For Y2O3 (R-3c), we want a shear modulus of 68.96 GPa (within 0.40 GPa) and ask which share of Y replaced by Lu gives it. Calculations with PBEsol in the unnamed plane-wave code were used to find out. Our choice was restricted to the settings we could actually run, which were 0, 25, 50, 75 and 100 %.

The first run, at 0 %, gives 64.66 GPa.

The value from the first run, at the extreme setting, was too low. With only one direction left to go, we moved on to 50 %. This run gave 68.77 GPa. That is within the tolerance, so the search stops here.